The task is to find a crystal among 9 crystals that contain gallium whose shear modulus is 63.1 GPa. A deviation of 2.0 GPa is allowed. We calculate one candidate after another with MACE-MPA-0 in MACE 0.3.16. The formation energy of each candidate was calculated earlier. The next table gives these values.

<table>
<tr><th>candidate</th><th>formation energy (eV/atom)</th></tr>
<tr><td>GaCdS2Cl (P2/m)</td><td>-0.5923</td></tr>
<tr><td>Zn6Al3GaO12 (Cm)</td><td>-2.0894</td></tr>
<tr><td>AlGa5As5P (P3m1)</td><td>-0.3831</td></tr>
<tr><td>Ca3GaN3 (P4/mmm)</td><td>-0.7391</td></tr>
<tr><td>Ga3BP2N2 (P-4m2)</td><td>-0.2395</td></tr>
<tr><td>Sc3Zn2GaO8 (R-3m)</td><td>-2.7563</td></tr>
<tr><td>GaInN2 (P3m1)</td><td>-0.1868</td></tr>
<tr><td>GaIn3Sb4 (Pmm2)</td><td>-0.1257</td></tr>
<tr><td>AlGaIn2O4 (P-31m)</td><td>-1.8575</td></tr>
</table>

Earlier results for crystals that contain gallium show a trend. Those with a higher formation energy mostly have a lower shear modulus. We use this to choose the next candidate.

The first calculation is for AlGa5As5P. It gives 34.7 GPa. Too low. We move to a lower formation energy and choose AlGaIn2O4 (-1.8575 eV/atom). The result is 64.4 GPa. This is the crystal we were looking for. The search stops here.